The minimum direct gap of 11 crystals that contain silicon is calculated one candidate after another with RPBE in ABINIT 10.8.3, until one is within 0.2 eV of 6.1 eV. Before the calculations, the structures were relaxed using PBE.

For all candidates the mean atomic mass is known in advance. The values are:

```
candidate  structure  mean atomic mass (u)
Ti3Si3N8         P-6                  24.3
SiO2          P6_222                  20.0
ZrSiO4          P2_1                  30.6
SnSiO4          Cmmm                  35.1
SiO2          P3_221                  20.0
SiSn3O8         Cmmm                  42.7
Zr3Si3N8         P-6                  33.6
SiO2          Pna2_1                  20.0
Si4SnC5        I-4m2                  29.1
ZnSiN2          P3m1                  30.4
SnSiO4          P2_1                  35.1
```

Earlier results for crystals that contain silicon show that those with a higher mean atomic mass mostly have a smaller minimum direct gap. This was used to guide the choice.

Zr3Si3N8 is calculated first. Its minimum direct gap is 2.2 eV.

Because the result is too low, SiO2 (P6_222) is calculated next, as its mean atomic mass of 20.0 u is lower. It gives 6.0 eV.

Since the result agrees with 6.1 eV, this crystal is the one that was looked for.